At which strain along [0001] under uniaxial stress does the mean nearest-neighbour distance of GaInSb2 (R3m) reach 2.7202 Å, within 0.0010 Å? PBE+D3(BJ) calculations in CP2K 2026.2 answer this. The set of possible settings consists of -1, 0, +1 and +2 % and nothing in between.

A first run at 0 % returns 2.7145 Å. The current result is too low. We use the fact that stretching a crystal usually moves its atoms apart and choose +1 % as the next setting. This run gives 2.7196 Å. That is close enough to the target 2.7202 Å, and the search ends. It takes two runs in total.